The aim of this search is to find the biaxial strain in the (100) plane at which the volume per atom of Zr4Nb2CN5 (Pm) reaches 11.323 Å³, within 0.030 Å³. Each setting is checked by a calculation with PBEsol in Quantum ESPRESSO 7.5. Runs are possible only at the following settings: -2, -1, 0, +1 and +2 %.

The first run, at 0 %, gives 11.464 Å³. It is known that stretching a crystal usually gives it more volume. With the value so far too high, the workflow continues on the side this indicates and calculates -2 %, which yields 11.199 Å³. Following a straight line through the previous two runs, the target should lie near -1.1 %. The nearest setting that can be used is -1 %, and it yields 11.329 Å³. The result is within the tolerance, so the workflow accepts it and stops the search.